### Screening crystals that contain copper for a specified mean nearest-neighbour distance

Which of 11 crystals that contain copper has a mean nearest-neighbour distance of 1.8597 Å, to within 0.0300 Å? To answer this, the mean nearest-neighbour distance is calculated with PET-MAD-S 1.6 in UPET for one candidate at a time.

Each candidate is listed below with its mean atomic mass, which does not need to be calculated.

<table>
<tr><th>candidate</th><th>structure</th><th>mean atomic mass (u)</th></tr>
<tr><td>AlCuO2</td><td>P6_3/mmc</td><td>30.6</td></tr>
<tr><td>CuAg2AsSe4</td><td>Fmm2</td><td>83.8</td></tr>
<tr><td>MgCu3SeS3</td><td>Pm</td><td>48.8</td></tr>
<tr><td>InCu4Ge</td><td>P-6m2</td><td>73.6</td></tr>
<tr><td>AlCuW2O8</td><td>C2/c</td><td>48.9</td></tr>
<tr><td>NbCu</td><td>Cmcm</td><td>78.2</td></tr>
<tr><td>TiCuS2</td><td>P-3m1</td><td>43.9</td></tr>
<tr><td>CuBC4N4</td><td>P-43m</td><td>17.8</td></tr>
<tr><td>Cu2AgSn</td><td>Amm2</td><td>88.4</td></tr>
<tr><td>In2CuAgSe2S2</td><td>P-4</td><td>77.9</td></tr>
<tr><td>GaCdCu</td><td>Pmmm</td><td>81.9</td></tr>
</table>

For crystals that contain copper, earlier results suggest that a higher mean atomic mass usually accompanies a larger mean nearest-neighbour distance, and the candidates are chosen with this in mind. The first calculation, for NbCu, gives a mean nearest-neighbour distance of 2.5974 Å. Since the value exceeds the target, the next candidate should have a lower mean atomic mass. The choice falls on AlCuO2 (30.6 u), which gives 1.8693 Å. This identifies the crystal sought, and the search concludes after two runs.